It is to be determined at which biaxial strain in its plane a band gap of 1.154 eV ± 0.003 eV is obtained for Pb2SeS (single layer). LDA calculations are run in Quantum ESPRESSO for this. Runs can be performed at the following settings only: -1.6, -0.8, +0.8 and +1.6 %.

The first run is made at +1.6 %, and 1.262 eV is obtained. Too high a value was returned by the first run, made at an extreme setting. This left settings on a single side, of which −0.8 % was taken next. It gave 1.161 eV.

The search is continued in the same direction, to −1.6 %. This gives 1.154 eV. The result lies close enough to the target, and no further runs are needed. In total, three runs were made.